The question is at which biaxial strain in the (0001) plane the minimum direct gap of SiC (P-6m2) reaches 2.81 eV, within 0.01 eV. I answer it with HSE06 calculations in VASP. All structures used here had first been relaxed with rev-vdW-DF2. My calculations are restricted to the settings -1.5, -1, -0.5 and 0 %, so I cannot evaluate any value in between.

The first run, at 0 %, gives 2.64 eV. The first run, at the extreme end of the available settings, gave a result that was too low, so only the settings on one side of it remain. I continue with -0.5 %, which gives 2.69 eV.

The linear estimate from the last two runs is about -1.70 %. The closest setting is -1.5 %. It gives 2.81 eV. That meets the target of 2.81 eV within the tolerance, and the search ends after three runs.